Adjusting the pressure to obtain a chosen volume per atom for Hg3Sb (Pmmm)

The aim is to find the pressure at which the volume per atom of Hg3Sb (Pmmm) reaches 25.76 Å³, within 0.20 Å³. Calculations with SCAN in VASP 6.6.1 are used to answer this. Runs can be performed at 0, 2, 4 and 8 GPa, and at no settings in between.

The search begins at 8 GPa, with a result of 22.39 Å³. At this point the result is too low. It is known that pressure lowers the volume per atom. This points the search toward 2 GPa, where the value is 24.48 Å³. From the last two runs, a linear estimate puts the target at about -1.7 GPa. The closest setting available is 0 GPa, and there the result is 25.64 Å³. The result lies within the tolerance, and the search is complete after three runs.